### Finding the crystal among crystals of three elements with the wanted volume per atom

Which of these 11 crystals of three elements has a volume per atom of 14.31 Å³, within 0.70 Å³? We calculate the volume per atom one candidate at a time with MACE-MPA-0 in MACE. Below is the mean atomic mass for every candidate, known before the search starts.

| candidate | mean atomic mass (u) |
|---|---|
| Si2Ge5C (P3m1) | 54 |
| CdGeN2 (P3m1) | 53 |
| La5YO9 (P3m1) | 62 |
| Pb2SeS (P4/nmm) | 131 |
| ZrHfN2 (P-6m2) | 74 |
| Pb3TeSe2 (C2/c) | 151 |
| Al6PN5 (Cm) | 22 |
| Co2SiGe (C2/m) | 55 |
| NiPdSi2 (P2_1/m) | 55 |
| BaNaP (P-62m) | 64 |
| YIn3O6 (Pc) | 53 |

Previous calculations on crystals of three elements show a pattern: where the mean atomic mass is higher, the volume per atom is mostly larger as well. This steers our choice.

First up is Pb2SeS, with a volume per atom of 28.79 Å³. The result is above the target, so the next pick has a lower mean atomic mass. That is La5YO9, with 62 u, and it gives 16.09 Å³. The value is too high, so we went for CdGeN2, which has a lower mean atomic mass of 53 u. It gives 14.00 Å³. That matches the target of 14.31 Å³, so this crystal is our answer and the search is done.